The target is a mean nearest-neighbour distance of 2.248 Å for ZrHfNbN3 (P3m1), within 0.001 Å. The setting to vary is the strain along [0001] under uniaxial stress. Each run uses PBE in CP2K. The choice of setting is limited to 0, +1.5, +3 and +4.5 %.

First run: 0 %. Result: 2.239 Å.

At this point the value is too low. The next setting follows from a known fact: stretching a crystal usually moves its atoms apart. So we take +3 %. This gives 2.247 Å.

The value lies within the tolerance, so we stop.